We sought which of 8 films with (10-10) faces has an electron affinity of 3.79 eV, within 0.07 eV, calculating the electron affinity one candidate at a time with LDA in CP2K 2026.2. Structural relaxation preceded these calculations and was done with r2SCAN. Earlier calculations provide the band gap for every candidate, as summarized below.

| candidate | crystal structure | film | band gap (eV) |
|---|---|---|---|
| CsCaBr3(10-10) | P6_3/mmc | 6.7 Å | 4.3 |
| Mg3Se2S(10-10) | P-3m1 | 9.8 Å | 0.4 |
| MgS(10-10) | P6_3mc | 3.5 Å | 1.0 |
| Al5GaN6(10-10) | P31m | 4.7 Å | 2.0 |
| SiC(10-10) | P6_3mc | 10.7 Å, H-capped | 2.6 |
| Ge3Sn(10-10) | P-3m1 | 14.4 Å, H-capped | 0.2 |
| InSb(10-10) | wurtzite | 15.9 Å | 0.3 |
| AlGaInAs3(10-10) | P6_3mc | 7.1 Å | 0.9 |

Earlier results for films with (10-10) faces show that those with a larger band gap mostly have a smaller electron affinity. This guides the choice among the candidates.

The search starts with Mg3Se2S(10-10), which yields an electron affinity of 4.05 eV. Being too high, this led us to a candidate with a larger band gap, namely AlGaInAs3(10-10) (0.9 eV), for which the calculation gives 4.07 eV. For AlGaInAs3(10-10), the result moved away from the target rather than toward it, indicating that more than the band gap is at play. With the result above the target, we turned to MgS(10-10), whose band gap of 1.0 eV is larger, and found 3.78 eV. With this result, the search has found the crystal it was looking for, after three runs.